At which pressure does the Fermi velocity of NiAgAsBr (R3m) come to 3.301 ×10⁵ m/s, within 0.010 ×10⁵ m/s? We settle this by calculations with PBE+SOC in VASP. Before these calculations, all structures were relaxed with PBE. Calculations are available only at the following settings: 0, 1.5, 3, 4.5 and 6 GPa.

We begin at 6 GPa and obtain 3.492 ×10⁵ m/s.

Starting at the limit of the range, the first run gave too high a value. The remaining settings all lie on one side of it. Of these, 4.5 GPa comes next. Its run gives 3.435 ×10⁵ m/s.

Following a straight line through the previous two results leads to about 1.0 GPa, so the next run is at 1.5 GPa. It gives 3.302 ×10⁵ m/s.

With that, the target is met within the tolerance, and the search ends.